Setting the uniaxial stress of NbS (NiAs type) by adjusting the strain along [1-100] under uniaxial stress

The aim is to find the strain along [1-100] under uniaxial stress giving NbS (NiAs type) a uniaxial stress of -4.276 GPa, accurate to 0.600 GPa. Each run is an r2SCAN calculation in the unnamed plane-wave code. The set of possible runs is fixed: -3, -1.5, +1.5 and +3 %.

The search begins with a run at +1.5 %, giving 2.559 GPa. The value so far is too high. Since more stretching needs more tensile stress, the next run moves to -3 %, which gives -5.371 GPa. Since the results at -3 % and +1.5 % bracket the target, we try -1.5 %, which lies between them, and get -2.597 GPa. Since -3 % and -1.5 % are next to each other among the settings and the target of -4.276 GPa lies between their results, there is nothing further to try. Neither is within the tolerance. The nearer result is -5.371 GPa, for -3 %, and a straight line between the two reaches the target at about -2.4 %.